Searching films with (11-20) faces for a crystal with a target electron affinity

Goal: an electron affinity of 4.4 eV (tolerance 0.1 eV) among 9 films with (11-20) faces. Method: PBE+D3 in CP2K, one candidate per run. I took the structures from an earlier relaxation at the PBEsol level.

From earlier calculations I already have the band gap for every candidate, as shown in the following table.

| candidate | crystal structure | film | band gap (eV) |
|---|---|---|---|
| Al4InP5(11-20) | R3m | 7.8 Å | 1.4 |
| Cd2TeSe(11-20) | R3m | 4.5 Å | 2.0 |
| SiGe2Sn(11-20) | R3m | 6.2 Å, H-capped | 1.3 |
| Al2AsP(11-20) | R3m | 17.7 Å | 1.0 |
| ZnS(11-20) | R3m | 7.6 Å | 2.8 |
| CaLiAlF6(11-20) | P312 | 7.5 Å | 6.3 |
| AlInO3(11-20) | R3c | 5.2 Å | 1.7 |
| AlGa2As3(11-20) | P3m1 | 4.0 Å | 1.7 |
| AlInCu2O4(11-20) | P-3m1 | 6.1 Å | 0.4 |

To choose among the candidates, I rely on earlier results for films with (11-20) faces, which show that those with a larger band gap mostly have a smaller electron affinity. My first calculation was for AlGa2As3(11-20). It gave 3.7 eV. Since the value falls short of the target, I took Al2AsP(11-20), whose band gap is smaller at 1.0 eV. The result was 4.4 eV. With this result inside the tolerance, I have found the crystal, after two runs.